Calculations with PBEsol, performed in Quantum ESPRESSO 7.5, are used to determine the thickness of a film with (010) faces at which the mean nearest-neighbour distance of ZnSiN2 (Pna2_1) equals 1.7922 Å to within 0.0020 Å. Calculations are available only at the following settings: 6.2, 9.4, 12.5 and 15.6 Å.

The search begins at 9.4 Å, where the result is 1.7763 Å. The result lies below the target. To establish which way to proceed, the calculation is repeated at 15.6 Å, with the result 1.7919 Å. The result lies within the tolerance, so the search is concluded.